**Strain along [100] under uniaxial stress needed for a given mean nearest-neighbour distance in Mg2ZnCdSe4 (Pm)**

Runs with r2SCAN+D3(BJ) in the unnamed code are used to find the strain along [100] under uniaxial stress at which Mg2ZnCdSe4 (Pm) reaches a mean nearest-neighbour distance of 2.504 Å. A deviation of up to 0.001 Å is accepted. The runs are limited to -2, -1, 0, +1 and +2 %.

The first run, at 0 %, gives 2.512 Å.

So far the result is too high. Since stretching a crystal usually moves its atoms apart, the next run uses −1 %. The result is 2.508 Å.

The last two runs, joined by a straight line, hit the target near −2.0 %. The closest available setting is −2 %, which gives 2.505 Å.

This is within the tolerance of the target, 2.504 Å. The search ends here, after three runs.